This report covers a search for the share of Hf replaced by Sn that gives Hf2CN (R-3m) a distance to the site's neighbours of 2.315 Å within 0.004 Å, based on PBEsol calculations in VASP 6.6.1. Only 0, 7.14, 12.5 and 25 % are available as settings for the runs.

Run 1 at 25 %: 2.702 Å.
With 7.14 %, the next run gives 2.303 Å. This follows from the first run, which used the outermost setting and returned a value that was too high, so only one side of the range was left to search.
With the target bracketed by 7.14 % and 25 %, the intermediate setting 12.5 % is chosen. It gives 2.313 Å.
The search ends here, since the result is close enough to the target. Total: three runs.